PBEsol calculations in the unnamed code locate the pressure that gives TiAl3 (I4/mmm) a maximum zone-centre phonon frequency without LO shift of 386 cm⁻¹, within 2 cm⁻¹. We can run calculations only at 0, 3, 6 and 9 GPa.

The search begins at 6 GPa, which gives 375 cm⁻¹. That lies below the target. One run cannot show which way to move, so the next run goes to 0 GPa and gives 350 cm⁻¹.

The straight line through the two latest runs hits the target at about 8.6 GPa. We take 9 GPa, the nearest setting, and obtain 386 cm⁻¹. That result meets the tolerance, and the search ends after three runs.